Candidates: 10 crystals of space group P-6m2. Target mean nearest-neighbour distance 2.485 Å ± 0.030 Å. One calculation per candidate, PBEsol, VASP 6.6.1. Listed below: candidates and mean atomic mass (known beforehand).

| candidate | mean atomic mass (u) |
|---|---|
| Mn6CoMo | 60.6 |
| Na4SrCS | 32.0 |
| TiAlW | 86.2 |
| ZnHgS2 | 82.5 |
| NbCrMo2N4 | 49.1 |
| Y2GaInO6 | 45.8 |
| Ti6AlSiC4 | 32.5 |
| Zr3Hf2Ga | 116.7 |
| AlGaIn2Sn8P4 | 87.5 |
| Li2VAgO4 | 29.6 |

Earlier results for crystals of space group P-6m2 show that a higher mean atomic mass mostly goes with a larger mean nearest-neighbour distance. This guides the choice of candidates here. The first candidate, ZnHgS2, gives 2.407 Å. Below target, so higher mean atomic mass next: AlGaIn2Sn8P4, mean atomic mass 87.5 u, gives 2.803 Å. Above target. The next candidate, TiAlW, has a lower mean atomic mass of 86.2 u and returns 2.618 Å. After three runs, the search ends here. Judging by the results to date and the rule used to choose candidates, the mean atomic mass of the wanted crystal should lie between 82.5 u and 86.2 u, but no remaining candidate has a mean atomic mass in that interval. The nearest was ZnHgS2, with 2.407 Å.